**Finding the pressure that gives GeSb2Te2S2 (Cm) a chosen volume per atom**

Here is our question. At which pressure does the volume per atom of GeSb2Te2S2 (Cm) reach 28.69 Å³, within 0.10 Å³? We answer it with r2SCAN calculations in VASP. Only the following settings can be chosen for a run: 0, 0.5, 1 and 1.5 GPa.

Our starting point is 0 GPa. There the calculation gives 30.74 Å³.

The current value is too high. Here the physics helps, since pressure lowers the volume per atom. The next setting is therefore 1 GPa. It gives 29.28 Å³.

A straight line through the two latest points crosses the target at roughly 1.40 GPa. So we go to 1.5 GPa, the nearest setting. This gives 28.70 Å³.

This result is within the tolerance. No more runs are needed.